There are 12 crystals that contain tantalum to choose from. We want one whose formation energy is -0.6981 eV/atom, to within 0.1000 eV/atom. The formation energy is calculated for each candidate in turn, with VASP at the r2SCAN level. Earlier calculations cover the mean nearest-neighbour distance of each candidate. The values are collected in this table.

| candidate | structure | mean nearest-neighbour distance (Å) |
|---|---|---|
| Ti2TaPd3SiGe2 | Pm | 2.517 |
| KLiTa2O6 | Cmmm | 2.121 |
| KLiTa2O6 | R3 | 2.012 |
| TaGe2 | I4/mmm | 2.765 |
| TaVPC | P-6m2 | 2.218 |
| TaNb2Ru2W | P4mm | 2.741 |
| TaVO5 | Cmcm | 1.810 |
| TaVN2 | Cm | 1.920 |
| YScTaNbO8 | P2 | 1.960 |
| TaNb2W3 | P1 | 2.752 |
| ZrTaPb2O6 | P4/mmm | 2.202 |
| Ta2NbGe3 | P-3m1 | 2.614 |

For crystals that contain tantalum, earlier results link mean nearest-neighbour distance and formation energy. A larger mean nearest-neighbour distance usually means a higher formation energy. The choice follows that link.

Candidate 1 is YScTaNbO8. It gives -3.4891 eV/atom. Below target. The next choice is TaNb2Ru2W, with a larger mean nearest-neighbour distance of 2.741 Å. Its result is -0.2539 eV/atom. A straight line through the last two points hits the target near a mean nearest-neighbour distance of 2.634 Å. The best remaining match is Ta2NbGe3, at 2.614 Å. Its result is 0.0032 eV/atom. The result for Ta2NbGe3 does not follow the trend. The mean nearest-neighbour distance is not the only thing that counts. Since the value is too high, we look for a smaller mean nearest-neighbour distance. Ti2TaPd3SiGe2 has 2.517 Å. It gives -0.6567 eV/atom. We have our crystal. Ti2TaPd3SiGe2 yields -0.6567 eV/atom, within range of -0.6981 eV/atom, after four runs.